Which of 10 crystals that contain zinc has an effective electron mass of 0.222 mₑ, within 0.010 mₑ? Candidates are calculated one by one, using r2SCAN+D3(BJ) in the unnamed code.

The table below lists the band gap of every candidate, as obtained in earlier calculations.

\begin{tabular}{lrr}
\hline
candidate & structure & band gap (eV) \\
\hline
Zn4SiGe3N8 & P1 & 2.5 \\
MgZnCdO3 & Cm & 1.1 \\
Sc3Zn2GaO8 & R-3m & 3.7 \\
Zn2AlAgSe2S2 & Fmm2 & 2.1 \\
Zn3CdSe2S2 & R3m & 1.9 \\
MgZnSn2O4 & P4/nmm & 1.6 \\
Zn2AlCuS4 & I-42m & 2.3 \\
ZnSi2H6 & P2\_1/c & 2.8 \\
Zn2GeSnAs4 & I-4 & 0.6 \\
ZnIn2SiO6 & I4/m & 1.2 \\
\hline
\end{tabular}

In crystals that contain zinc, earlier calculations show the effective electron mass tending to be larger when the band gap is larger. Candidates are chosen with this in mind.

ZnSi2H6 was calculated first and gives 0.496 mₑ. Since the value is too high, the search moves to a smaller band gap and takes ZnIn2SiO6 (1.2 eV), which yields 0.269 mₑ. The last two results, joined by a straight line, point to a band gap of about 0.9 eV. MgZnCdO3, with 1.1 eV, is the closest remaining candidate and gives 0.215 mₑ. That matches the target of 0.222 mₑ, so this is the crystal being looked for.